# Searching crystals of space group I-4 for a target minimum direct gap

To find a crystal among 11 crystals of space group I-4 with a minimum direct gap of 0.660 eV to within 0.100 eV, sequential HSE06 calculations were carried out in VASP 6.6.1. The following table lists the candidates together with their mean nearest-neighbour distance, taken from earlier calculations.

| candidate | mean nearest-neighbour distance (Å) |
|---|---|
| Ga4InSb4P | 2.5448 |
| CdCu2SnSe4 | 2.4871 |
| ZnAgAsO4 | 1.8331 |
| MgGaInTe4 | 2.6900 |
| MgHgGe2As4 | 2.4884 |
| ZnAgPO4 | 1.7198 |
| ZnAgSbO4 | 1.9667 |
| ZnCuAgSiSe4 | 2.3821 |
| Ga2CuAgSe4 | 2.4543 |
| InB4Sb4P | 2.1923 |
| MgCuAgSiS4 | 2.2528 |

Earlier results for crystals of space group I-4 showed that those with a larger mean nearest-neighbour distance mostly had a smaller minimum direct gap. This trend guided the choice of candidates.

1. The calculation for InB4Sb4P, the first candidate, yielded 1.731 eV.
2. The value lay above the target, and the search moved to a larger mean nearest-neighbour distance. The candidate CdCu2SnSe4, with a mean nearest-neighbour distance of 2.4871 Å, gave 0.741 eV.

The result met the target of 0.660 eV within the tolerance, and this crystal was taken as the one sought.